A search was made for the biaxial strain in the (0001) plane that brought the strain normal to the plane of YGe2SbTe5 (P3m1) to −1.15 %, within 0.10 %, using calculations with rev-vdW-DF2 in VASP 6.6.1. The calculations were restricted to -1.5, -0.75, +0.75 and +1.5 %, and no other settings were available.

At −1.5 %, the initial calculation yielded 1.17 %. The current value was too high, and because a crystal that is stretched in a plane usually gets thinner across it, the search turned to the side this implied. At +0.75 % the result was −0.59 %. A straight line through the last two results reached the target at about +1.47 %. The nearest available setting was +1.5 %, which gave −1.21 %. The value was within the tolerance, so the search concluded after three runs.